At which strain along [001] under uniaxial stress does the uniaxial stress of RuO2 (rutile) reach −1.38 GPa, within 0.30 GPa? We answer this with SevenNet-l3i5 calculations in SevenNet 0.13.0. Only -1, -0.5, +0.5 and +1 % can be chosen as settings for a run.

The first run, at −1 %, gives −2.27 GPa. So far the result is too low. We know that more stretching needs more tensile stress, and this tells us which side to move to. The next setting is +0.5 %, and it gives 1.35 GPa. A straight line through the last two runs reaches the target at about −0.63 %. The nearest setting available is −0.5 %, and it gives −1.17 GPa. This is close enough to −1.38 GPa, so the search is complete after three runs.